The aim is the biaxial strain in the (001) plane at which the density of YNiC2 (Amm2) comes to 5.968 g/cm³, within 0.010 g/cm³. The runs use r2SCAN in GPAW. The accessible settings are limited to -3, -2, -1 and 0 %.

The first run, at 0 %, gives 5.884 g/cm³. The value so far is too low. Since stretching a crystal usually lowers its density, the next run uses -1 %, which gives 5.962 g/cm³. The value falls within the tolerance, and no further runs are needed.